Here the target is an electron affinity of 5.749 eV, within 0.100 eV. There are 13 films with (010) faces that contain nitrogen to choose from. We work through them one at a time with HSE06@PBE in GPAW 26.7.0. The structures were relaxed beforehand with r2SCAN.

Each candidate's band gap is already known from earlier work. Here they are.

\begin{tabular}{lrrr}
\hline
candidate & crystal structure & film & band gap (eV) \\
\hline
AlGa3P2N2(010) & Cm & 5.3 Å & 1.91 \\
AlB2N3(010) & Cc & 4.0 Å & 3.91 \\
CaLiN(010) & Pnma & 3.6 Å & 1.07 \\
GaAlN2(010) & Cm & 6.3 Å & 3.57 \\
AlBN2(010) & Cm & 4.0 Å & 2.53 \\
Ge2SiN4(010) & P2\_1/m & 6.0 Å & 2.67 \\
MgSiN2(010) & Pna2\_1 & 16.2 Å & 4.37 \\
KSeCN(010) & Pbcm & 13.4 Å & 4.65 \\
Na3PN2O6(010) & Imm2 & 5.2 Å & 4.37 \\
Ge2SnN4(010) & P2\_1/m & 4.8 Å & 0.92 \\
KCSN(010) & Pbcm & 16.4 Å & 5.34 \\
NaNO2(010) & Imm2 & 13.5 Å & 3.85 \\
MgCd2C3N6(010) & C2/m & 5.2 Å & 3.42 \\
\hline
\end{tabular}

Earlier work on films with (010) faces that contain nitrogen helps here. In those crystals, the electron affinity mostly falls as the band gap rises. So we pick candidates accordingly.

Our first choice is MgCd2C3N6(010). The calculation gives 2.412 eV. This is below the target. Next comes Ge2SnN4(010), whose band gap is smaller: 0.92 eV. It gives 5.745 eV. That matches 5.749 eV. The search ends after two runs.